Of 11 crystals that contain iron, I want the one whose degree of spin polarisation near the Fermi level is 67 %, within 1 %. Calculations with RPBE in SIESTA are done for one candidate at a time. These calculations start from structures relaxed earlier with PBE. The mean atomic mass of each candidate is already known and is listed below.

```
candidate	mean atomic mass (u)
Fe3CoB4 (Pm)	34
FePt (P4/mmm)	125
Fe2CoPd (R3m)	69
MnFeNi6 (P4/mmm)	58
Fe3Co2Ni (Cmmm)	57
Ga2Fe3Co3Ir2 (P4mm)	87
MnFePt2 (I-4m2)	125
FeCoP (Amm2)	49
Sc2FeNiO6 (R3)	30
FeCo2Pd2 (I4/mmm)	77
LaYFe2O6 (P4/mmm)	44
```

For crystals that contain iron, earlier results suggest that a higher mean atomic mass mostly goes with a lower degree of spin polarisation near the Fermi level, and the choice of candidates follows this.

The calculation for LaYFe2O6, the first candidate, gives 54 %.

The result is below the target. I turn to a crystal with a lower mean atomic mass, Sc2FeNiO6 (30 u), which gives 100 %.

A straight line through the last two results puts the target at a mean atomic mass of about 40 u. Of those left, Fe3CoB4 comes nearest (34 u). It gives 67 %.

This is the crystal that was looked for, so the search ends here.